Using GPAW with PBEsol, we screen 10 films with (11-20) faces that contain phosphorus one by one for an electron affinity of 4.09 eV within 0.04 eV. The calculations use structures previously relaxed with PBE.

From earlier calculations, the candidates have the following band gaps:

| candidate | crystal structure | film | band gap (eV) |
|---|---|---|---|
| AlBPN(11-20) | P3m1 | 9.5 Å | 1.57 |
| GaAlP2(11-20) | P3m1 | 9.7 Å | 1.62 |
| Ga2PN(11-20) | – | 8 Å, N at the surface | 0.85 |
| In2AsP(11-20) | R3m | 8.6 Å | 0.96 |
| Al2PN(11-20) | R3m | 6.9 Å | 1.30 |
| AlB2P3(11-20) | P3m1 | 8.5 Å | 0.42 |
| Ga3AsP2(11-20) | P3m1 | 5.9 Å | 0.40 |
| GaInP2(11-20) | P3m1 | 4.0 Å | 1.88 |
| Ga2BiP(11-20) | R3m | 8.4 Å | 0.66 |
| GaP(11-20) | wurtzite | 3.9 Å | 1.96 |

For films with (11-20) faces that contain phosphorus, earlier results link a larger band gap mostly to a smaller electron affinity. This guides the selection.

The calculation begins with GaP(11-20) and yields 3.87 eV. To raise the result, the next candidate has a smaller band gap: GaAlP2(11-20) at 1.62 eV, yielding 3.96 eV. Joining the last two results by a straight line gives a band gap of about 1.13 eV for the target. In2AsP(11-20), with 0.96 eV, is nearest and gives 4.14 eV. A straight line through the last two results puts the target at a band gap of about 1.14 eV. Of the remaining candidates, Al2PN(11-20) (1.30 eV) comes nearest and gives 4.01 eV. The search ends without a match. The results so far and the guiding rule place the wanted band gap between 0.96 eV and 1.30 eV, but no untried candidate falls in this interval. The closest result is that of In2AsP(11-20), at 4.14 eV.